Finding the pressure at which W3MoSe8 (Pmm2) reaches a target lattice parameter b

We want a lattice parameter b of 11.658 Å for W3MoSe8 (Pmm2), within 0.020 Å. The setting to change is the pressure. All runs are GFN1-xTB calculations in tblite. Only a fixed set of settings can be used. These are 0, 1.5, 3 and 6 GPa.

We begin with 0 GPa and obtain 12.112 Å. With the value too high, and knowing that pressure usually shortens the lattice parameters, we choose 1.5 GPa. This run gives 11.933 Å. A straight line through the last two runs reaches the target at about 3.8 GPa. The nearest available setting is 3 GPa. It gives 11.811 Å. We draw a straight line through the last two results. It meets the target near 4.9 GPa. We run at 6 GPa, the closest setting, and get 11.647 Å. The value matches 11.658 Å within the tolerance, and no further run is needed.

The table below lists all runs in the order they were made.

| pressure (GPa) | b (Å) |
|---|---|
| 0 | 12.112 |
| 1.5 | 11.933 |
| 3 | 11.811 |
| 6 | 11.647 |